### Looking through crystals that contain sodium for a set longitudinal speed of sound

The task is to find, among 15 crystals that contain sodium, one with a longitudinal speed of sound of 2.76 km/s, give or take 0.10 km/s. Each candidate is calculated in turn with PET-OMAD-S in UPET 0.3.1. Before any calculation, the mean atomic mass of every candidate is at hand:

| candidate | structure | mean atomic mass (u) |
|---|---|---|
| NaFeAs | P4/nmm | 51 |
| NaBi2 | cubic Laves | 147 |
| BaNaSi4 | P2/m | 45 |
| KNa3I4 | Pm-3m | 77 |
| NaScPd2 | P4/mmm | 70 |
| Na8SeO3 | Pm-3m | 26 |
| NaZn3 | Cu3Au type | 55 |
| NaLiSiH6 | F-43m | 7 |
| NaI | rock salt | 75 |
| NaAgS | Cmcm | 54 |
| Na6ZnGe2 | C2/m | 39 |
| NaInO2 | R-3m | 42 |
| Na2IBr | P4/mmm | 63 |
| Na4Mg3ZnAs4 | I-42m | 44 |
| Na3AsSe4 | I-43m | 57 |

The choice of candidates draws on a trend seen in crystals that contain sodium. There, a higher mean atomic mass mostly goes with a lower longitudinal speed of sound. The search opens with Na6ZnGe2. Its longitudinal speed of sound is 3.46 km/s. The result is too high. The next pick is NaZn3, with a higher mean atomic mass of 55 u. It returns 3.42 km/s. This is above the target. A candidate with a higher mean atomic mass should help, and NaScPd2 has one, at 70 u. Its result is 3.49 km/s. The guide misleads here. The result for NaScPd2 moved away from the target, showing that the mean atomic mass is not everything. We keep going. To bring the value down, the next candidate has a higher mean atomic mass. This is KNa3I4 at 77 u, giving 2.58 km/s. This is below the target. A candidate with a lower mean atomic mass should help, and NaI has one, at 75 u. Its result is 2.67 km/s. It lies within the tolerance, so this is the crystal that was sought. The search took five runs.